For Nb3WO8 (C2/m), we search for the share of Nb replaced by Ta that yields a density of 9.260 g/cm³ within 0.200 g/cm³, running PBEsol calculations in VASP. Only the settings 0, 33.3, 66.7 and 100 % enter the calculations, so the answer must come from among them.

Starting at 0 %, we find 7.117 g/cm³. The initial run, at the extreme setting, undershoots. Since nothing lies further out, the search continues inward with 66.7 %, which returns 9.215 g/cm³. This meets the target of 9.260 g/cm³ within the tolerance, so no further runs are needed.